# Tuning the volume per atom of Ga2O3 (corundum) by biaxial strain in the plane normal to [001]

The aim was to find the biaxial strain in the plane normal to [001] at which the volume per atom of Ga2O3 (corundum) reached 9.8 Å³, within 0.1 Å³. This was done with r2SCAN calculations in the unnamed plane-wave code. Only the settings -4.63, -2.75, 0 and +1.05 % were available for the runs.

Starting at 0 %, the first result was 9.6 Å³.

Because stretching a crystal usually gives it more volume, and the value obtained so far was too low, the appropriate next setting was +1.05 %. It gave 9.8 Å³.

This was within the tolerance, and the search ended there.